This section looks for the strain along [111] under uniaxial stress that gives HgTe (zinc blende) a mean nearest-neighbour distance of 2.8497 Å, within 0.0006 Å. All runs use r2SCAN in VASP 6.6.1. Calculations are available only at -1, 0, +1 and +2 %.

A first calculation at 0 % yields 2.8484 Å. A result that is too low calls for a change of setting. The change is chosen because stretching a crystal usually moves its atoms apart. +2 % is taken next. It yields 2.8548 Å. The target lies between the results at 0 % and +2 %. The next run is at +1 %, between the two. It gives 2.8515 Å. No setting meets the tolerance. The target of 2.8497 Å falls between the results for 0 % and +1 %. These two settings are neighbours. 0 % comes closest, at 2.8484 Å. Linear interpolation puts the target at about +0.4 %.

The table below lists all runs described above, in the order in which they were made.

\begin{tabular}{lr}
\hline
strain (\%) & mean nearest-neighbour distance (Å) \\
\hline
0 & 2.8484 \\
2 & 2.8548 \\
1 & 2.8515 \\
\hline
\end{tabular}